## Matching a desired band gap within a set of crystals that contain aluminium

The question here is which of 14 crystals that contain aluminium has a band gap of 1.121 eV, within 0.200 eV. The band gap is calculated with revPBE+D3 in SIESTA, one candidate at a time. These calculations start from structures previously relaxed with PBEsol.

The following table gives the known mean atomic mass for every candidate.

\begin{tabular}{lr}
\hline
candidate & mean atomic mass (u) \\
\hline
GaAlP2 (P-4m2) & 39.66 \\
BaAl2B2O7 (R32) & 27.08 \\
MgAl2O4 (spinel) & 20.32 \\
AlP (zinc blende) & 28.98 \\
Al3Ga2P4N (Cm) & 35.83 \\
Al3GaP4 (P-43m) & 34.32 \\
AlIn2Cu3O6 (C2/m) & 45.27 \\
AlCuO2 (R-3m) & 30.63 \\
MgZnAl4O8 (F-43m) & 23.26 \\
AlGa3P4 (P-43m) & 45.01 \\
Al2InCu3O6 (C2/m) & 37.95 \\
AlGaPN (Pmc2\_1) & 35.42 \\
AlInCdO4 (R3m) & 45.46 \\
ZnAl2O4 (spinel) & 26.19 \\
\hline
\end{tabular}

In earlier results for crystals that contain aluminium, the mean atomic mass and the band gap mostly move in opposite directions, those with a higher mean atomic mass having a smaller band gap. We follow this trend in choosing.

1. The search opens with BaAl2B2O7, whose band gap is 5.013 eV.
2. Since the result is too high, we move to AlInCdO4, whose mean atomic mass of 45.46 u is higher. Its result is 1.113 eV.

This settles the question: AlInCdO4 gives 1.113 eV, close enough to 1.121 eV, after two runs.